# Finding the biaxial strain in the (001) plane that gives MnRh (CsCl type) a chosen mean nearest-neighbour distance

The question is which biaxial strain in the (001) plane gives MnRh (CsCl type) a mean nearest-neighbour distance of 2.611 Å, with a tolerance of 0.001 Å. Runs with PBEsol in GPAW settle it. We can run the calculation only at -2, -1, 0, +1 and +2 %.

We begin at +1 % and obtain 2.602 Å. So far the value is too low. Given that stretching a crystal usually moves its atoms apart, the search turns to +2 %, where the calculation yields 2.611 Å. This lies within the tolerance, and the search ends after two runs.